A crystal with a chosen volume per atom among crystals of space group Cm that contain selenium

Which of 14 crystals of space group Cm that contain selenium has a volume per atom of 27.382 Å³, within 0.400 Å³? We calculate the volume per atom for one candidate at a time, using PBE in VASP 6.6.1.

Below is the known mean atomic mass for each candidate.

| candidate | mean atomic mass (u) |
|---|---|
| TaBiSe4 | 117.64 |
| Pb3TeSeS | 143.37 |
| Zn3CdTe2SeS | 84.35 |
| VBiSe4 | 95.97 |
| MgSn4Se2S3 | 75.33 |
| In3SbTe5Se | 118.32 |
| NbBiSe4 | 102.96 |
| IrTeSe | 132.93 |
| CdCuSeSO8 | 34.58 |
| ScAlGaInSe6 | 73.03 |
| Mg2Zn2SeS3 | 44.32 |
| K2Na5AgSe4 | 51.41 |
| BiSbTe2Se | 132.98 |
| MgCd5Te3Se2S | 96.60 |

Earlier results for crystals of space group Cm that contain selenium show a trend. Those with a higher mean atomic mass mostly have a larger volume per atom. I used this to choose the next candidate.

1. The first candidate is MgCd5Te3Se2S. Its volume per atom comes out as 31.877 Å³.
2. The result is above the target. The next candidate should have a lower mean atomic mass. We choose ScAlGaInSe6, at 73.03 u. It gives 24.343 Å³.
3. A linear estimate from the last two results gives a mean atomic mass of about 82.54 u. Zn3CdTe2SeS is the closest of the remaining candidates, with 84.35 u. It gives 27.047 Å³.

The value is close enough to 27.382 Å³. This crystal is the answer.